# Search among crystals that contain mercury for a set volume per atom

The search covers 12 crystals that contain mercury, and ends when a candidate with a volume per atom of 25.833 Å³, within 0.400 Å³, is found. Each r2SCAN calculation is done in VASP. Each candidate's mean atomic mass is available beforehand and is given in the table.

```
candidate     structure  mean atomic mass (u)
CdHg2S3          Cmc2_1                 101.6
BaHgAsF          P4/nmm                 108.0
In2HgTe4           Aem2                 134.4
LuCuHgAs2          P3m1                 117.8
Cu2HgGeTe2S2       Fmm2                  90.0
CdHgTeS            Pmm2                 118.2
Cd4HgTe3Se2        Imm2                 119.1
Hg2SeS             P3m1                 128.1
Mg2Hg2SeS3         P3m1                  78.1
Zn5Hg3SeS7         P3m1                  77.0
Hg3TeS2           I-4m2                 132.2
HgSbAsO6           P312                  54.8
```

Among crystals that contain mercury, a higher mean atomic mass has mostly gone with a larger volume per atom in earlier results. The search uses this to pick the next candidate.

The search starts with CdHgTeS, which gives 30.375 Å³. The value is above the target. The next candidate has a lower mean atomic mass: CdHg2S3, at 101.6 u, which gives 25.940 Å³. That matches the target of 25.833 Å³, and the search stops after two runs.